Search among single layers for a given minimum direct gap

The 8 candidates are single layers, and the aim is a minimum direct gap of 1.03 eV within 0.03 eV. Calculations use revPBE in GPAW 26.7.0, one candidate per run. Known mean nearest-neighbour distance of the candidates, from previous calculations:

```
candidate  mean nearest-neighbour distance (Å)
ZrSnS4                                   2.581
WMoTe4                                   2.742
ScSbTeSe2                                2.843
ScBiTeSe2                                2.874
ScAsTeSe2                                2.769
ZrSe2                                    2.716
PtSe2                                    2.541
MoSe2                                    2.551
```

The choice was guided by earlier results for single layers: where the mean nearest-neighbour distance is larger, the minimum direct gap is mostly smaller. The search starts with MoSe2, for which a minimum direct gap of 1.39 eV is obtained. Since the last value exceeds the target, a candidate with a larger mean nearest-neighbour distance is chosen. ZrSe2 (2.716 Å) gives 1.17 eV. The last two results, joined by a straight line, point to a mean nearest-neighbour distance of about 2.821 Å. Nearest among those left is ScSbTeSe2 (2.843 Å), which gives 0.66 eV. A straight line through the last two results puts the target at a mean nearest-neighbour distance of about 2.751 Å. Of those left, WMoTe4 comes nearest (2.742 Å) and gives 1.02 eV. This crystal matches the target, so the search is stopped. Total: four runs.